### The density of crystals of space group P2_1/c: locating a match

Which of 9 crystals of space group P2_1/c has a density of 7.491 g/cm³, within 0.200 g/cm³? We calculate the density one candidate at a time with MACE-MPA-0 in MACE 0.3.16. The candidates and their known mean atomic masses:

| candidate | mean atomic mass (u) |
|---|---|
| ZnNiS4 | 42.1 |
| VWO4 | 49.8 |
| YNbO4 | 41.0 |
| Sr2CaWO6 | 49.5 |
| VInSe4 | 80.3 |
| IrBi2 | 203.4 |
| SiAs2O7 | 29.0 |
| K6Si2O7 | 26.9 |
| Ag2Te | 114.4 |

Earlier results on crystals of space group P2_1/c guide the search. In that group, crystals whose mean atomic mass is higher mostly have a higher density.

First we compute IrBi2 and find a density of 13.230 g/cm³. That is too high, so we take a crystal with a lower mean atomic mass: Ag2Te, with 114.4 u. It gives 8.072 g/cm³. The value lies above the target, so the next candidate has a lower mean atomic mass: VInSe4 at 80.3 u, giving 5.953 g/cm³. After three runs, the search stops short of the target of 7.491 g/cm³. Together, the rule and the results place the mean atomic mass between 80.3 u and 114.4 u, but no untried candidate lies in that interval. Ag2Te comes closest, at 8.072 g/cm³.